For Ba2N (R-3m), we seek the biaxial strain in the (0001) plane giving a density of 4.59 g/cm³, with a tolerance of 0.01 g/cm³, from optB88-vdW calculations carried out in SIESTA. Calculations are available only at 0, +1, +2 and +3 %.

We begin at 0 %, which gives 4.81 g/cm³. The value so far is too high. Since stretching a crystal usually lowers its density, the next run used +1 %, which gave 4.73 g/cm³. Drawing a straight line through the last two results gives about +2.8 % for the target. At +3 %, the nearest setting available, the result is 4.59 g/cm³. This value falls within the tolerance, and no further runs are needed.